## Al2AsP (P3m1): setting the volume per atom by strain along [0001] under uniaxial stress

At which strain along [0001] under uniaxial stress does the volume per atom of Al2AsP (P3m1) reach 21.15 Å³, within 0.01 Å³? Calculations with GFN1-xTB in tblite 0.8.0 answer this. Sampling is restricted to -2.4, -1.6, -0.8 and 0 %, with nothing in between.

With -1.6 % as the starting point, the value is 21.25 Å³.

So far the result is too high. Because stretching a crystal usually gives it more volume, the search turns to -2.4 %. The run there gives 21.15 Å³. The target of 21.15 Å³ is met within the tolerance, and the search is complete after two runs.